### A search of crystals of space group P6/mmm for a given elastic constant C44

Which of 14 crystals of space group P6/mmm reaches an elastic constant C44 of 177.67 GPa, within 9.00 GPa? Candidates are calculated one after another with PBEsol in VASP. The table lists the formation energy of every candidate, taken from earlier calculations.

```
candidate,formation energy (eV/atom)
LaAl3Pd2,-0.8451
YSc3B8,-0.7997
Hf3TaB8,-1.0070
Mg3TiB8,-0.3298
HfB2,-1.0948
SrHfCu10,0.0053
YZn5,-0.3136
ZrB2,-1.0820
YZr3B8,-0.9622
Hf3TiB8,-1.0857
ScC2,0.2862
SrGa2Pt3,-0.8659
NbAl2,-0.2280
TiB2,-1.1251
```

Among crystals of space group P6/mmm, a higher formation energy has mostly gone with a lower elastic constant C44 in earlier results. The search uses this to choose candidates. Starting with ZrB2, the calculated elastic constant C44 is 266.20 GPa. YSc3B8 follows, chosen for its higher formation energy of -0.7997 eV/atom. Result: 181.59 GPa. The result lies within the tolerance, so the search stops at this crystal.